At what strain along [010] under uniaxial stress does the band gap of AlGa3O6 (Cm) reach 4.74 eV, to within 0.01 eV? We answer this with calculations using GLLB-SC in GPAW 26.7.0. All geometries were taken from earlier relaxations with PBE. Only the settings -1.6, -0.8, 0, +0.8 and +1.6 % can be computed. Intermediate values are not available.

We begin at -0.8 % and obtain 4.80 eV.
Too high so far. To learn which way the value moves, we add a run at 0 %, which yields 4.77 eV.
The straight line through the last pair of points crosses the target at about +0.80 %, so the next run is at +0.8 %, the nearest setting. It yields 4.74 eV.
This lies within the tolerance, so we are finished after three runs.

Below, the runs just described are set out in the order in which they were carried out.

```
strain (%)	band gap (eV)
-0.8	4.80
0	4.77
0.8	4.74
```